We want the strain along [001] under uniaxial stress at which Sr2CuTeO6 (I4/m) has a band gap of 0.69 eV, give or take 0.02 eV. To find it we run r2SCAN calculations with VASP 6.6.1. Keep in mind, though, that runs are possible at -0.75, 0, +0.75 and +1.5 % and nowhere in between.

Beginning at 0 %, the result is 0.80 eV. That is too high, and from a single run we can't tell which way to move, so the second run goes at -0.75 %. It gives 0.69 eV. That is close enough, and with two runs made the search is finished.